A target band gap among crystals of space group Cm

We calculate the band gap of 12 crystals of space group Cm one by one with rSCAN in VASP 6.6.1 until one reaches 5.02 eV within 0.10 eV. The crystal structures come from an earlier relaxation with r2SCAN.

The mean atomic mass of each candidate is already known and appears in the following table.

| candidate | mean atomic mass (u) |
|---|---|
| LaNb2AlO8 | 40 |
| TaNb3AsP3 | 78 |
| Ga4Sb3As2N3 | 70 |
| YSc4AlN6 | 32 |
| YSc4InN6 | 39 |
| Zr3HfSi8 | 56 |
| Sc2SiGeO7 | 28 |
| InGe2SbTe5 | 113 |
| Cu6SeS5 | 52 |
| AlIn3BP5 | 54 |
| YSc4GaN6 | 35 |
| SiSn | 73 |

Earlier results establish a rule that holds for crystals of space group Cm: as the mean atomic mass rises, the band gap mostly falls. This rule steers the search.

We begin with YSc4InN6, which gives 0.82 eV. We continue with Sc2SiGeO7, whose mean atomic mass is lower at 28 u, because the last result is too low. This yields 5.02 eV. With this value within the tolerance, the search has found its crystal after two runs.